The question here is at which biaxial strain in the (001) plane the in-plane stress of TaNb2N3 (Pmn2_1) reaches -5.67 GPa, within 1.00 GPa. We answer it with PET-OMAD-S calculations in UPET. Runs can only be done at the following settings: -1.6, -0.8, +0.8 and +1.6 %.

The first result, at -1.6 %, is -11.23 GPa.

Given that more stretching needs more tensile stress, and with the last value too low, the search moves on to -0.8 %. That run gives -5.45 GPa. That lands within the tolerance, so we are done after two runs.